**Finding the biaxial strain in the (10-10) plane that gives Cu5AuSn6 (P-3m1) a wanted strain normal to the plane**

Using PBEsol in VASP, the strain normal to the plane of Cu5AuSn6 (P-3m1) is calculated at several values of the biaxial strain in the (10-10) plane until it comes to -2.83 %, within 0.30 %. Possible runs are restricted to the settings -3, -1.5, +1.5 and +3 %.

The first run, at -3 %, gives 3.21 %. So far the result is too high. From physics we know that a crystal that is stretched in a plane usually gets thinner across it. Following that, the next run is at -1.5 %, which gives 1.56 %. A linear estimate through the two latest runs points to about +2.5 %. Taking the nearest setting, +3 %, we obtain -2.90 %. The result falls within the tolerance. No further runs are needed.